For ZrNbPb2O6 (P4/mmm), we want the pressure that gives a density of 9.228 g/cm³ within 0.040 g/cm³. Calculations with PBEsol in Quantum ESPRESSO 7.5 settle this. The set of possible settings is limited to 0, 5, 10 and 20 GPa.

We start at 0 GPa and obtain 8.419 g/cm³. Because pressure raises the density, a value that is too low calls for 5 GPa next. This run gives 8.643 g/cm³. A linear estimate from the last two runs puts the target near 18.1 GPa. We run at 20 GPa, the closest setting available, and get 9.219 g/cm³. That is close enough to the target of 9.228 g/cm³, and the search stops.